The task is to find the share of P replaced by As at which ZnGeP2 (I-42d) has a lattice parameter c of 11.406 Å, to within 0.030 Å. The calculations use SevenNet-l3i5 in SevenNet. The choice of settings is limited to 0, 25, 50, 75 and 100 %.

The first run, at 75 %, gives 11.251 Å.
Too low, but a single point does not tell the direction. The second run, at 25 %, gives 10.975 Å.
Moving this way made things worse, so we turn to 100 %. This gives 11.411 Å.
The deviation from the target of 11.406 Å is within the tolerance, so no further runs are needed.